Screening crystals of two elements for maximum zone-centre phonon frequency without LO shift

Calculations with PET-OMat-S in UPET, carried out for one candidate at a time, are used to find which of 14 crystals of two elements has a maximum zone-centre phonon frequency without LO shift of 217 cm⁻¹ within 6 cm⁻¹. Each candidate's mean nearest-neighbour distance has been determined in earlier calculations. The values are as follows.

```
candidate   structure  mean nearest-neighbour distance (Å)
CuW            P4/nmm                                 2.59
Ge13Sn3          P3m1                                 2.54
NiIr7            C2/m                                 2.70
TaMo2          P4/mmm                                 2.76
NiMo             R-3m                                 2.67
Co9Mo           P-6m2                                 2.47
Mn3Ni      Cu3Au type                                 2.52
NaGa4          I4/mmm                                 2.73
SrS         rock salt                                 3.03
InGe            I-4m2                                 2.87
Mn2Fe3           Fmmm                                 2.43
TaW              Cmmm                                 2.80
LaP         rock salt                                 3.03
Mn2P           I4/mcm                                 2.31
```

For crystals of two elements, previous results show a lower maximum zone-centre phonon frequency without LO shift in most cases where the mean nearest-neighbour distance is larger. This relation directs the search.

The first candidate is InGe, with a maximum zone-centre phonon frequency without LO shift of 129 cm⁻¹.

As the result falls short of the target, the next candidate has a smaller mean nearest-neighbour distance. This is NiMo, at 2.67 Å, which gives 219 cm⁻¹.

The result matches the target of 217 cm⁻¹ within the tolerance, so this is the crystal that was looked for.